# Selecting one of the crystals of space group I-4m2 by its elastic constant C12

I want to find which of the 14 crystals of space group I-4m2 reaches an elastic constant C12 of 21.8 GPa, within 5.0 GPa. To answer this I calculate one candidate at a time with r2SCAN in the unnamed code. From earlier calculations I already have the volume per atom of every candidate. They are listed here.

| candidate | volume per atom (Å³) |
|---|---|
| TiTaNb2C4 | 10.96 |
| HfTaNb2C4 | 11.48 |
| AlGa2Sb3 | 29.05 |
| Mg2Cd3S5 | 24.26 |
| In3SbP2 | 28.69 |
| ZrHfSi2O8 | 10.86 |
| ZnCd2Se2S | 25.56 |
| ZrHf2NbN4 | 11.51 |
| AlGa2P3 | 20.36 |
| HfSi2SnO8 | 10.70 |
| Ti2Mo2CN | 12.64 |
| PdPtGe | 16.50 |
| In5As2P3 | 26.82 |
| TiSi2C3 | 11.26 |

Earlier results for crystals of space group I-4m2 show that those with a larger volume per atom mostly have a lower elastic constant C12. This relation guides the choice among the candidates.

For PdPtGe, the first candidate, I get 169.3 GPa. Above the target, so next comes AlGa2Sb3, whose volume per atom is larger at 29.05 Å³. It gives 19.2 GPa. The result meets the target value 21.8 GPa, so this is the crystal I was looking for.